We seek the strain along [010] under uniaxial stress at which WMoTe4 (C2/m) has a density of 8.17 g/cm³, within 0.01 g/cm³. The answer comes from rev-vdW-DF2 calculations in CP2K. Only the settings -0.75, 0, +0.75 and +1.5 % are available for runs.

The first run, at −0.75 %, gives 8.28 g/cm³.

The value so far is too high. It is known that stretching a crystal usually lowers its density. The next run therefore used +0.75 % and gave 8.21 g/cm³.

The last two runs suggest, on a straight line, about +1.61 %. So the next run is at +1.5 %, the nearest setting. It gives 8.17 g/cm³.

This matches the target within the tolerance, so the search ends after three runs.